Using PW91 in PySCF, I looked for the pressure that brings the minimum direct gap of AlBN2 (P-6m2) to 2.153 eV, to within 0.020 eV. I should mention that the geometries were relaxed with rVV10 before these calculations were done. I should say that runs are possible at 0, 2, 4 and 6 GPa and at nothing in between.

The first setting tried was 4 GPa, and it gave 2.087 eV. That is too low, and from one run alone it isn't clear which way to go, so the second run was at 2 GPa. It gave 2.195 eV. The closest result comes from 2 GPa, at 2.195 eV, and it still lies outside the tolerance. The target of 2.153 eV sits between the results for 2 GPa and 4 GPa, two neighbouring settings, and a straight line between those results would reach it at about 2.8 GPa.